It was to be determined which of 13 crystals that contain nickel has a density of 6.21 g/cm³ within 0.20 g/cm³. Candidates were calculated one after the other using VASP at the PBE level. The following table lists the candidates together with their known mean atomic mass.

| candidate | structure | mean atomic mass (u) |
|---|---|---|
| NiCu3Pt2 | P-3m1 | 107 |
| CoNi2Si6 | Immm | 38 |
| Ni7PdSiGe7 | Pm | 66 |
| Ni5Pd3 | I4/mmm | 77 |
| HfCoNiSi2 | C2 | 70 |
| CoNiRu2Si8 | P2/m | 45 |
| CoNi3Ag2Sn2 | Pm | 86 |
| Ni5CuBi2 | Amm2 | 97 |
| Fe2Co2NiPt | P4mm | 81 |
| Fe5NiO8 | R-3m | 33 |
| MnFeCo3Ni3 | P4mm | 58 |
| Ni8Si7Ge | Pm | 46 |
| NiAgSb2 | P-3m1 | 103 |

Earlier results for crystals that contain nickel show that those with a higher mean atomic mass mostly have a higher density. This is used to guide the choice of candidates.

The first candidate was CoNi3Ag2Sn2, for which a density of 9.46 g/cm³ was obtained. Since the last result was too high, a candidate with a lower mean atomic mass was taken. For MnFeCo3Ni3 (58 u), 8.58 g/cm³ was obtained. A result above the target was obtained, so Fe5NiO8 was selected, having a lower mean atomic mass of 33 u. The calculation gave 5.14 g/cm³. A linear estimate from the last two results placed the target at a mean atomic mass of about 41 u. The nearest candidate left was CoNi2Si6 (38 u), which gave 4.85 g/cm³. Against expectation, the value for CoNi2Si6 lies further from the target. Evidently the mean atomic mass does not determine the outcome alone. The search was continued. Since the last result was too low, a candidate with a higher mean atomic mass was taken. For Ni8Si7Ge (46 u), 6.18 g/cm³ was obtained. This crystal is therefore the one that was sought, and the search is ended.